### Selecting one of the single layers by its ionisation energy

Among 12 single layers, I looked for one with an ionisation energy of 5.74 eV (within 0.10 eV), calculating candidates one by one with PBE0@PBE in GPAW. Before these calculations, the structures were relaxed with a different method, r2SCAN.

The table below gives the band gap of the candidates, taken from earlier calculations.

```
candidate     band gap (eV)
SbBrO                  3.29
ZnMoTeO6               5.19
CdMoTeO6               5.37
ZrHf3Se8               2.09
ZrHf3Se6S2             2.16
AlGaTe2                2.64
GaS                    3.95
AlCl3                  7.88
Pb3BiSb5Te12           1.76
GaTe                   2.81
Bi2Te3                 2.09
Ge3Sb2O9               6.34
```

For single layers, previous results indicate that the band gap and the ionisation energy tend to rise together: where the band gap is larger, the ionisation energy is mostly higher as well. This informs the order of candidates.

The first candidate is AlCl3, with a calculated ionisation energy of 9.29 eV. Since the result is above the target, I chose a crystal with a smaller band gap, namely GaTe (2.81 eV), which gave 6.01 eV. Draw a straight line through the last two points. It reaches the target at a band gap of roughly 2.39 eV. ZrHf3Se6S2, at 2.16 eV, is the closest match left. It gives 6.56 eV. This result for ZrHf3Se6S2 runs against the expected trend, so the band gap cannot be relied on entirely. Since the result is above the target, I chose a crystal with a smaller band gap, namely Pb3BiSb5Te12 (1.76 eV), which gave 5.71 eV. That matches the target of 5.74 eV, so this crystal is the one looked for.